A formation energy of 0.160 eV/atom, within 0.040 eV/atom, was sought among 13 crystals that contain boron by calculating one candidate at a time with PBE in CP2K 2026.2.

Values of the mean nearest-neighbour distance, obtained in earlier calculations, are available for all candidates and are listed below.

| candidate | mean nearest-neighbour distance (Å) |
|---|---|
| In2B2SbP3 (Cmm2) | 2.1866 |
| In3BAs2P2 (R3m) | 2.3908 |
| GaBP2 (P3m1) | 2.0930 |
| LaNi2B2C (I4/mmm) | 1.9051 |
| ScBN2 (P3m1) | 1.6984 |
| AlBN2 (R3m) | 1.6509 |
| CuBS2 (I-42d) | 2.0407 |
| Al2B2SbN3 (Amm2) | 1.6757 |
| SiPbB2O6 (R-3) | 1.5529 |
| BSb (wurtzite) | 2.2849 |
| AlInBN3 (P3m1) | 1.7777 |
| Sc2InBN4 (Cm) | 1.7929 |
| Na4BN2Cl (P4/mmm) | 2.0990 |

The selection was guided by earlier results for crystals that contain boron, in which a larger mean nearest-neighbour distance is mostly accompanied by a higher formation energy.

1. A value of -0.362 eV/atom was obtained for the first candidate, CuBS2.
2. This result is too low, so a candidate with a larger mean nearest-neighbour distance was taken next: BSb, with a mean nearest-neighbour distance of 2.2849 Å. It gave 0.416 eV/atom.
3. According to a linear estimate, a mean nearest-neighbour distance of about 2.2045 Å is required. The nearest candidate left is In2B2SbP3, at 2.1866 Å, which gave 0.137 eV/atom.

This crystal was therefore identified as the one sought, after three runs.